The task is to find, among 15 crystals that contain gadolinium, a crystal whose formation energy is -2.0577 eV/atom to within 0.1000 eV/atom. Each candidate is calculated in turn with PBE, using VASP.

From earlier calculations we know the volume per atom of each candidate, and these values are collected in the table that follows.

```
candidate	volume per atom (Å³)
GdAlO3 (R-3c)	10.6
GdScO3 (Pmm2)	14.5
GdO (zinc blende)	19.5
GdGa2InO6 (Cm)	13.0
GdLuO3 (P3m1)	13.6
GdAlHg (P6_3/mmc)	23.3
GdCo5 (P6/mmm)	13.9
GdN (rock salt)	15.5
GdGa2Ni (Cmmm)	18.6
Gd3ZnC (Pm-3m)	24.1
GdInO3 (C2/m)	15.0
GdScF6 (P-3m1)	14.2
KGdSeO (R3m)	22.9
GdYBi2 (R-3m)	32.3
LaGdPt2Bi2 (P-4m2)	27.2
```

We can guide the search with a trend seen in earlier results for crystals that contain gadolinium: where the volume per atom is larger, the formation energy is mostly higher as well. We start with GdO, whose formation energy comes out as -2.6998 eV/atom. That falls short of the target, so we move to KGdSeO, which has a larger volume per atom of 22.9 Å³. The calculation gives -2.1117 eV/atom. This crystal is therefore the one we were looking for, and the search ends here.